## The volume per atom of ScN (rock salt) as a function of share of Sc replaced by Al

At which share of Sc replaced by Al the volume per atom of ScN (rock salt) reaches 10.3 Å³, within 0.1 Å³, is determined below by a series of LDA calculations in CP2K 2026.2. The available runs are restricted to the settings 0, 25, 50, 75 and 100 %.

The first run, at 0 %, gives 10.9 Å³. Because the initial run was made at the extreme setting and its value was too high, the search could continue in one direction only. At 25 % the value is 10.3 Å³. This lies within the tolerance, and the search is complete after two runs.